Candidates among crystals of two elements for a chosen Debye temperature

The aim is to find which of 10 crystals of two elements has a Debye temperature of 489.7 K, to within 10.0 K. The Debye temperature is calculated for one candidate at a time with PET-OMat-S in UPET. For reference, the table below lists the volume per atom of every candidate from previous calculations.

| candidate | volume per atom (Å³) |
|---|---|
| CoPt (NiAs type) | 13.58 |
| Fe3Sb (Cu3Au type) | 13.65 |
| ThIr (Cmcm) | 23.74 |
| Al6Co (Immm) | 14.94 |
| ZrAg (P4/nmm) | 20.27 |
| CaMg2 (P6_3/mmc) | 28.22 |
| NbCo2 (cubic Laves) | 12.65 |
| Ga4As3 (R-3m) | 19.99 |
| HfAl2 (cubic Laves) | 17.33 |
| HfS2 (Pca2_1) | 19.87 |

Candidates are picked using a trend seen in earlier results for crystals of two elements, where a larger volume per atom mostly goes with a lower Debye temperature.

1. First, ThIr is calculated: 169.3 K.
2. The result falls short of the target, so a crystal with a smaller volume per atom is needed. NbCo2, with 12.65 Å³, gives 493.9 K.

The search is complete after two runs, as this is the crystal sought.